Tuning the volume per atom of BaSr3Si4N8 (Cm) through the biaxial strain in the (001) plane

The target for BaSr3Si4N8 (Cm) is a volume per atom of 14.94 Å³, within 0.04 Å³. The setting to find is the biaxial strain in the (001) plane, and CHGNet 0.3.0 calculations in the chgnet package are used for it. The available settings are -1.5, 0, +1.5 and +3 %, and no others.

A first run at −1.5 % comes out at 14.06 Å³.

So far the result is too low. We know that stretching a crystal usually gives it more volume. That points to 0 %, which gives 14.33 Å³.

Drawing a straight line through the last two results gives roughly +3.4 %. The nearest setting we can use is +3 %, and it gives 14.92 Å³.

Good enough. The search is finished.